The target is a band gap of 3.7 eV, within 0.1 eV. The candidates are 10 crystals that contain aluminium. One candidate at a time is calculated with AM05 in VASP. The crystal structures had been relaxed beforehand with HSE06.

The table gives the known mean atomic mass for every candidate.

| candidate | mean atomic mass (u) |
|---|---|
| AlGaCd2As2S2 (Pm) | 66.94 |
| LaLuAl2O6 (P4/mmm) | 46.38 |
| NbAlO4 (C2/m) | 30.65 |
| La3LuAl4O12 (Im-3m) | 44.58 |
| LuAlO3 (cubic perovskite) | 49.99 |
| AlCdAsS (R3m) | 61.59 |
| Al2B4Sb2As3P (Cm) | 49.71 |
| AlCuO2 (R-3m) | 30.63 |
| LaAlO3 (cubic perovskite) | 42.78 |
| AlGaCu2O4 (P2/m) | 35.97 |

The choice of candidate follows a rule for crystals that contain aluminium. In earlier results, a higher mean atomic mass mostly came with a smaller band gap.

The search starts with AlCdAsS. The result is 1.2 eV.

This is below the target. The next candidate should have a lower mean atomic mass. The choice is NbAlO4 (30.65 u), which gives 3.6 eV.

The crystal matches the target within the tolerance. No further candidates are needed.